At which share of S replaced by Se does the band gap of InS (R-3m) come to 1.106 eV, within a tolerance of 0.030 eV? This is established through calculations with evGW0@PBEsol using VASP. The crystal structures used in these calculations had previously been relaxed with HSE06+D3. Only the settings 0, 12.5, 62.5, 87.5 and 100 % are accessible to calculation.

An initial calculation at 0 % yields 1.730 eV. At the limit of the range the value obtained was higher than required. The search therefore moves inward to 12.5 %, for which the calculation gives 1.669 eV.

The last step went in the right direction but not far enough. The next run is therefore made at 87.5 %, further along, and gives 1.194 eV. The direction of the last step was correct, but its size was insufficient, so a run at 100 %, beyond the previous setting, follows. It gives 1.113 eV. This value lies within the tolerance, and the search concludes.